Selection by maximum instantaneous d-shell moment among crystals that contain scandium

Of 12 crystals that contain scandium, the one whose maximum instantaneous d-shell moment equals 1.12 μB to within 0.04 μB is to be identified. Calculations are done singly, with PBEsol+DMFT using w2dynamics. The geometries were not relaxed in these calculations but taken from an earlier relaxation with r2SCAN. The DMFT results are for the paramagnetic state at 600 K.

For each candidate, the maximum lasting d-shell moment is available from earlier work and is summarised here.

| candidate | max. lasting moment of a d shell (μB) |
|---|---|
| Sc2Ga4FeGe2 (I4/mmm) | 0.242 |
| Sc2TiN3 (P-3m1) | 0.089 |
| ScRhTe (half-Heusler) | 0.000 |
| ScNbC2 (R-3m) | 0.057 |
| ScNiO3 (R-3c) | 0.636 |
| ScPdAs (half-Heusler) | 0.009 |
| ScCo (CsCl type) | 0.187 |
| ScPdP (half-Heusler) | 0.000 |
| LiScRhSb (F-43m) | 0.025 |
| ScVN2 (R-3m) | 0.501 |
| Sc7Ti (P-6m2) | 0.545 |
| ScPdSb (half-Heusler) | 0.015 |

In earlier work on crystals that contain scandium, crystals with a larger maximum lasting d-shell moment have mostly shown a larger maximum instantaneous d-shell moment. The next candidate is chosen with this in mind.

Starting with Sc2Ga4FeGe2, the result was 1.68 μB. Too high. Following the rule of thumb, ScPdP was chosen next for its smaller maximum lasting d-shell moment of 0.000 μB, and it gave 0.79 μB. A linear estimate from the last two results placed the target at a maximum lasting d-shell moment of about 0.090 μB. The nearest candidate left was Sc2TiN3 (0.089 μB), which gave 1.37 μB. The straight line through the two latest results met the target at a maximum lasting d-shell moment of about 0.051 μB, and ScNbC2, at 0.057 μB, was the nearest candidate left. It gave 1.63 μB. The result for ScNbC2 moved away from the target, contrary to the rule of thumb. The maximum lasting d-shell moment is evidently not the sole factor. The search continues. As the value is too high, the search moved to a smaller maximum lasting d-shell moment, choosing ScPdAs (0.009 μB). The calculation gave 0.78 μB. Drawing a straight line through the previous two results pointed to a maximum lasting d-shell moment of about 0.028 μB. Among those left, LiScRhSb (0.025 μB) was closest. Its result was 1.12 μB. This identifies the crystal in question, and no further candidates were examined.